For MgZn7O8 (Cm), which strain along [100] under uniaxial stress gives a volume per atom of 12.16 Å³, within 0.01 Å³? We answer this with calculations in SIESTA, using PBE+D3(BJ). Calculations can be run only at the following settings: 0, +1, +2 and +3 %.

At 0 %, the starting point, the result is 12.05 Å³. The value so far is too low. Since stretching a crystal usually gives it more volume, the next setting to try is +1 %, which gives 12.08 Å³.

From the last two runs, a linear estimate places the target near +3.7 %. The run at +3 %, the nearest available, yields 12.16 Å³. The result falls within the tolerance, so no further runs are needed. In all, three runs were made.